Target: a bulk modulus of 126.9 GPa, within 3.0 GPa. The candidates are 8 crystals of space group C2. Their bulk modulus is calculated one by one with HSE06 in the unnamed plane-wave code. Earlier calculations give the volume per atom of each candidate. The table lists them.

```
candidate      volume per atom (Å³)
Ga4Cu2P2Se3S                   21.0
Cu4PdSn                        14.1
Ga4Cu2P2SeS3                   20.0
NiCu4Sn                        13.2
Ga2CuAgTe2Se2                  26.4
Zn3SiGe2P6                     19.7
Zn3Si2GeP6                     19.4
MgZnSi2Sb2As2                  25.6
```

Earlier results for crystals of space group C2 show a trend. Those with a larger volume per atom mostly have a lower bulk modulus. This guides the choice. The rule applies only to crystals of space group C2. The first candidate is Ga4Cu2P2Se3S. Its bulk modulus comes out at 74.3 GPa. That is too low. The next candidate has a smaller volume per atom. It is NiCu4Sn, with a volume per atom of 13.2 Å³. It gives 127.3 GPa. The match is found. The search ends here, after two runs.